To find the shear strain ε_xy at which the band gap of GaN (zinc blende) comes to 1.50 eV, give or take 0.01 eV, I did a series of PBE runs in the unnamed code. I have 0, +0.29, +0.57, +0.86, +1.14, +1.43, +1.71 and +2 % to choose from when setting up runs, and nothing in between.

I began with 0 % and got 1.54 eV. Since the starting setting was already an extreme one and the result was too high, I could only move in one direction. The next run, with +0.29 %, gives 1.52 eV.

A straight line through the last two runs reaches the target at about +0.58 %. The nearest setting available is +0.57 %, which gives 1.50 eV. That is close enough to 1.50 eV, so I ended the search here.